## Finding the share of As replaced by P that gives AlAsO4 (I-4) a set density

At which share of As replaced by P does AlAsO4 (I-4) reach a density of 2.201 g/cm³, within 0.030 g/cm³? MACE-MPA-0+D3(BJ) calculations in MACE answer this. Only the settings 0, 25, 50, 75 and 100 % are available for runs.

First, at 0 %, the result is 2.758 g/cm³.

With the extreme setting the value is too high, which leaves settings on one side only. 50 % comes next and gives 2.502 g/cm³.

Going on in the same direction, the run at 100 % gives 2.195 g/cm³.

This matches 2.201 g/cm³ within the tolerance. The search ends after three runs.

By interpolation, exactly 2.201 g/cm³ corresponds to about 99.0 %.

Here are the runs in the order they were carried out.

| share replaced (%) | density (g/cm³) |
|---|---|
| 0 | 2.758 |
| 50 | 2.502 |
| 100 | 2.195 |